Aim: find which of 8 crystals that contain gallium has a bulk modulus of 160 GPa, within 4 GPa. The bulk modulus is calculated with SevenNet-l3i5 in SevenNet, one candidate at a time. For each candidate, earlier calculations provide the formation energy. These values are listed below.

| candidate | structure | formation energy (eV/atom) |
|---|---|---|
| AlGaIn4As4P2 | P1 | −0.3175 |
| AlGaIn3As5 | Cm | −0.3058 |
| Al5Ga7C3 | P1 | 0.2179 |
| Ga4InN5 | Imm2 | −0.3647 |
| GaBAsN | P3m1 | −0.1880 |
| LuAlGa2O6 | Cm | −2.5572 |
| ZnAl2Ga2Pt | R3m | −0.4274 |
| Zn6AlGa3O12 | Pm | −1.7040 |

Guide for the search: in earlier results for crystals that contain gallium, the bulk modulus is mostly lower where the formation energy is higher.

Al5Ga7C3 is calculated first. The bulk modulus is 54 GPa.

This is too low. The next choice is Zn6AlGa3O12, whose formation energy is lower, at −1.7040 eV/atom. It gives 159 GPa.

It matches 160 GPa within the tolerance. The search ends with this crystal.